Adjusting the biaxial strain in the (001) plane to obtain a target minimum direct gap for Ba2ZrTiO6 (Pmm2)

The aim was to find the biaxial strain in the (001) plane at which the minimum direct gap of Ba2ZrTiO6 (Pmm2) reached 2.939 eV within 0.010 eV. This was determined from PBEsol calculations in GPAW 26.7.0. These calculations were performed on structures previously relaxed with PBE. The grid of settings comprised -2.25, -1.5, -0.75 and 0 % only.

Starting at 0 %, we obtained 2.692 eV. Since the result from the extreme setting used first was too low, all remaining candidates lay on one side of it. The run with -0.75 % followed and yielded 2.741 eV. The target had not yet been reached, although the last step went the right way, so the next run was made at -1.5 %, with the result 2.818 eV. The straight line through the previous two runs crossed the target at about -2.68 %. At -2.25 %, the setting nearest to this, the value was 2.946 eV. With this result inside the tolerance, the search ended.